The question is at which pressure the volume per atom of W2Mo2SeS7 (P3m1) reaches 18.02 Å³, within 0.03 Å³. Calculations with r2SCAN+D3(BJ) in VASP answer it. Calculations are available only at 0, 0.5, 1, 1.5 and 2 GPa, so the answer must be chosen from these settings.

A first calculation at 0 GPa yields 18.22 Å³.

It is known that pressure lowers the volume per atom. The present value is too high, so the search moves to 0.5 GPa and obtains 18.03 Å³.

The target is reached at 0.5 GPa, where the value is 18.03 Å³. In all, two runs were needed.